Crystals that contain antimony: search by mean nearest-neighbour distance

Among 13 crystals that contain antimony, one with a mean nearest-neighbour distance of 2.5658 Å (tolerance 0.0200 Å) is wanted. Candidates are calculated singly with r2SCAN+D3(BJ) in VASP. The candidates and their known mean atomic masses are listed here.

| candidate | structure | mean atomic mass (u) |
|---|---|---|
| Bi3SbTe3Se3 | Cm | 136.84 |
| BiSbTe3 | P2/m | 142.71 |
| Sb2Te3 | Immm | 125.26 |
| LiSbS2 | R-3m | 48.21 |
| Al3SbAs2 | Imm2 | 58.76 |
| In6SbAs5 | P3m1 | 98.77 |
| VGe2Sb | P3m1 | 79.49 |
| AlIn2SbAs2 | Cm | 88.04 |
| BiSbS3 | Immm | 85.38 |
| Y2Bi2SbCl | P3m1 | 125.50 |
| LiSbS2 | C2/c | 48.21 |
| Al3SbAs2 | P3m1 | 58.76 |
| Sb2Te3 | R-3m | 125.26 |

Earlier results for crystals that contain antimony show that those with a higher mean atomic mass mostly have a larger mean nearest-neighbour distance. This guides the choice of the next candidate.

1. For Bi3SbTe3Se3, the first candidate, the calculated mean nearest-neighbour distance is 2.9160 Å.
2. The result is above the target. We move to a lower mean atomic mass and try BiSbS3 (85.38 u), which gives 2.6437 Å.
3. Joining the last two results by a straight line gives a mean atomic mass of about 70.66 u. VGe2Sb, with 79.49 u, is nearest among those left and yields 2.5605 Å.

This is the crystal the search was looking for.